The task here is to find the biaxial strain in the (0001) plane at which the density of GaAlAs2 (R3m) comes to 4.19 g/cm³, within 0.01 g/cm³. We answer it by calculation with PBE in VASP 6.6.1. Calculations are available only at the following settings: -1, 0, +1 and +2 %.

We begin at 0 % and obtain 4.33 g/cm³.

It helps here to recall that stretching a crystal usually lowers its density. The value obtained so far is too high, so the next run uses +2 %, on the side this indicates, and yields 4.20 g/cm³.

So +2 % is the setting we sought: it gives 4.20 g/cm³, close enough to 4.19 g/cm³.